## Which strain along [0001] under uniaxial stress gives LiCoO2 (R-3m) the volume per atom we want?

Using PBEsol in VASP, I look for the strain along [0001] under uniaxial stress at which the volume per atom of LiCoO2 (R-3m) equals 8.06 Å³, within 0.01 Å³. Keep in mind that the calculations cover just 0, +1.5, +3 and +4.5 %. Values in between were not computed.

I begin with 0 %, which yields 7.89 Å³.
The current result is too low. I use the fact that stretching a crystal usually gives it more volume to choose the side, and run +3 %. The result is 8.06 Å³.
This meets the target of 8.06 Å³ within the tolerance, and the search stops.